We look for the biaxial strain in the (001) plane that brings the volume per atom of MgPt (P2_13) to 16.45 Å³ within 0.01 Å³, using SevenNet-l3i5 in SevenNet 0.13.0. The set of possible settings consists of -1.5, -1, -0.5 and 0 % and nothing in between.

A first run at 0 % returns 16.50 Å³.

The current result is too high. We use the fact that stretching a crystal usually gives it more volume and choose -0.5 % as the next setting. This run gives 16.45 Å³. We accept this result, since it falls within the tolerance around the target 16.45 Å³. The search ends after two runs.